A density of 9.283 g/cm³, with a tolerance of 0.400 g/cm³, is to be found among 13 crystals that contain molybdenum. Each candidate is calculated separately with MACE-MPA-0 in MACE 0.3.16. Already known for each candidate is the mean atomic mass, as listed here:

| candidate | mean atomic mass (u) |
|---|---|
| Al6FeMo (C2/m) | 39 |
| W5Mo2 (C2/m) | 159 |
| VWMoSi6 (Fmm2) | 55 |
| CoCu2Mo (P4mm) | 70 |
| CrMo2N3 (R32) | 48 |
| Zr3HfMo2N6 (P-3m1) | 61 |
| HfMoN2 (P-3m1) | 76 |
| W7Mo (Im-3m) | 173 |
| ZrRu2Mo (P4/mmm) | 97 |
| MoC2 (P6_222) | 40 |
| RuMo4 (I4/mmm) | 97 |
| ZrIr2MoSi2 (Pmc2_1) | 105 |
| Mo2C (Pnnm) | 68 |

The choice was guided by a trend seen in earlier results for crystals that contain molybdenum: a higher mean atomic mass mostly comes with a higher density.

The search begins with RuMo4. Its density comes out as 10.282 g/cm³. As the result is above the target, HfMoN2 was chosen next for its lower mean atomic mass (76 u). This gives 11.143 g/cm³. The result for HfMoN2 moved away from the target, against the rule of thumb, so mean atomic mass is evidently not all that matters. The search is continued. To bring the result down, Zr3HfMo2N6 was tried, having a lower mean atomic mass of 61 u. It gives 8.579 g/cm³. From a straight line through the two most recent results, a mean atomic mass of about 65 u is expected to meet the target. Mo2C, with 68 u, is nearest among those left and yields 9.141 g/cm³. The result lies within tolerance, so this is the crystal being searched for.